This search covers 8 crystals of space group Im-3m and looks for a formation energy of -1.955 eV/atom within 0.070 eV/atom, using AM05 as implemented in SIESTA for one candidate after another. Earlier calculations give the mean nearest-neighbour distance for each candidate, as listed below.

```
candidate  mean nearest-neighbour distance (Å)
LiZn3Ag4                                2.6854
Cs4IBr3                                 3.8024
CsK3Au4                                 3.4508
Sc4CuAu3                                2.8706
Sc4Cu3Au                                2.8091
Cs3KAu4                                 3.6007
Cs4I3Br                                 3.9204
Li3ZnAg4                                2.6810
```

A useful guide for crystals of space group Im-3m: in earlier results, a larger mean nearest-neighbour distance mostly came with a lower formation energy. We choose candidates with this in mind. We begin with Sc4CuAu3 and obtain -0.663 eV/atom. The result is above the target. We move to a larger mean nearest-neighbour distance and pick Cs4IBr3 (3.8024 Å), which gives -1.998 eV/atom. That is within the tolerance, so this is the crystal we were looking for.